**Dependence of the density of BaF2 (fluorite) on the strain along [001] under uniaxial stress**

To find the strain along [001] under uniaxial stress for which the density of BaF2 (fluorite) is 4.738 g/cm³ (within 0.004 g/cm³), I ran a series of PET-OMat-S+D3(BJ) calculations in UPET. Only -2.4, -1.2, 0, +1.2 and +2.4 % can be used as settings.

The first run, at 0 %, gives 4.785 g/cm³. At this point the result was too high. It is known that stretching a crystal usually lowers its density, so the next run used +2.4 % and gave 4.740 g/cm³. That is close enough to the target of 4.738 g/cm³, and no further runs were needed.